A crystal with an electron affinity of 4.5 eV, within a tolerance of 0.1 eV, is sought among 10 single layers. Calculations are performed one crystal at a time, with revPBE in GPAW 26.7.0. Prior to these calculations, the structures had been relaxed using PBEsol. The table below lists the band gap of the candidates, as determined in earlier calculations.

| candidate | band gap (eV) |
|---|---|
| HfSn2S6 | 1.11 |
| LiBrO4 | 3.58 |
| CrGeTe3 | 0.27 |
| BiAsTeSe2 | 0.76 |
| HfO2 | 4.96 |
| CdPb5O6 | 2.38 |
| ScBiTeSe2 | 0.84 |
| BePS3 | 2.18 |
| HfSe2 | 0.45 |
| HfS2 | 1.16 |

Among single layers, a larger band gap has mostly been found together with a smaller electron affinity in earlier results, and the search is guided accordingly.

The search begins with CdPb5O6, giving 1.8 eV. To bring the value up, the next pick had a smaller band gap. It was CrGeTe3, whose band gap was 0.27 eV, and the result was 4.5 eV. This crystal reproduces 4.5 eV within the tolerance and is therefore the one that was looked for.